Find, with r2SCAN+D3(BJ)-ATM in the unnamed code, the strain along [0001] under uniaxial stress that gives TiSiC2 (R3m) a volume per atom of 11.679 Å³ within 0.010 Å³. The available settings are -1.6, -0.8, 0, +0.8 and +1.6 %, and no others.

A first run at 0 % yields 11.621 Å³.

The current value is too low. As stretching a crystal usually gives it more volume, +0.8 % is the setting to try next. It gives 11.675 Å³.

This lies within the tolerance. Done after two runs.